I want the maximum zone-centre phonon frequency without LO shift of CeCu2Si2 (I4/mmm) to come to 460 cm⁻¹, within 4 cm⁻¹, and I search for the pressure that achieves this with MACE-MPA-0 calculations in MACE. Runs are available at 0, 4, 8 and 12 GPa and at no other setting.

At 4 GPa, the first result is 436 cm⁻¹. Too low, but from one point I do not know which way to move. A second run at 8 GPa gives 462 cm⁻¹. This meets the target of 460 cm⁻¹ within the tolerance, and the search stops.